Targeting a given band gap within crystals that contain magnesium

Calculations with LDA in GPAW 26.7.0 were performed for one candidate at a time, to identify which of 14 crystals that contain magnesium has a band gap of 2.75 eV within 0.10 eV. Atomic positions and cell parameters were taken from earlier relaxations with r2SCAN.

The following table lists the known mean atomic mass of each candidate.

```
candidate    structure  mean atomic mass (u)
Mg4PbBi2P2      P4/mmm                  87.1
Mg3Zn2Pb3S8       C2/m                  67.6
MgHfN2        I4_1/amd                  57.7
MgCd2O3           P3m1                  49.5
MgZnO2           Fd-3m                  30.4
MgGaAu           P-62m                  97.0
MgCo6Sn6        P6/mmm                  83.9
Mg3ZnTe4          Cmmm                  81.1
MgZrTiO5          Amm2                  30.4
Mg2SiGeO6           Cm                  24.5
MgZn3O4             Cc                  35.6
MgCo6Ge6        P6/mmm                  62.6
MgCdSeS           Pmm2                  61.9
MgPbS2            Pmmn                  73.9
```

The choice of candidates relied on earlier results for crystals that contain magnesium, in which the band gap is mostly smaller where the mean atomic mass is higher.

Starting with MgZn3O4, the band gap comes out as 1.31 eV. Since the value falls short of the target, Mg2SiGeO6 was taken next because of its lower mean atomic mass of 24.5 u. The result is 3.45 eV. Since the value exceeds the target, MgZnO2 was taken next because of its higher mean atomic mass of 30.4 u. The result is 2.73 eV. This crystal is the one sought, and the search ends after three runs.